Take Pt4SiGe3 (Pm). Which biaxial strain in the (001) plane gives it a density of 13.32 g/cm³, to within 0.02 g/cm³? We'll find out by running PBEsol in VASP. The choices are 0, +1, +2 and +3 %. Those are the only settings we can run.

At 0 %, the result is 13.43 g/cm³. That's our starting point. Our value is too high. Because stretching a crystal usually lowers its density, the next step is +1 %. It gives 13.31 g/cm³. That is close enough to 13.32 g/cm³. The search is done after two runs.